Calculations with PBEsol in the unnamed code, made for one candidate at a time, are to find which of 11 crystals that contain tantalum has a formation energy of -0.481 eV/atom, within 0.100 eV/atom.

For each candidate the mean nearest-neighbour distance is already known from earlier work of this kind and appears in the table that follows.

| candidate | structure | mean nearest-neighbour distance (Å) |
|---|---|---|
| LuTaO4 | P-4m2 | 2.068 |
| TaSiGe2 | R-3m | 2.575 |
| Ta3AlRu8 | R3m | 2.640 |
| Ta2W3C5 | P-6m2 | 2.196 |
| Ta4FeTe4Se4 | F-43m | 2.528 |
| TaZn2 | cubic Laves | 2.619 |
| TaC | NiAs type | 2.262 |
| TaVO5 | P-1 | 1.794 |
| TaAu | P4/nmm | 2.809 |
| TaAl3Cu2 | P4mm | 2.623 |
| Ta3Rh | Cu3Au type | 2.870 |

Earlier results for crystals that contain tantalum show that those with a larger mean nearest-neighbour distance mostly have a higher formation energy. This relation guides the choice among the candidates. TaAu is taken first, with a result of -0.101 eV/atom. Since the value is too high, Ta3AlRu8 is chosen next for its smaller mean nearest-neighbour distance of 2.640 Å. It yields 0.000 eV/atom. Contrary to the rule of thumb, the result for Ta3AlRu8 moved away from the target. The mean nearest-neighbour distance does not settle the matter, so further candidates follow. Since the value is too high, Ta4FeTe4Se4 is chosen next for its smaller mean nearest-neighbour distance of 2.528 Å. It yields -0.473 eV/atom. It is thus the crystal that was looked for.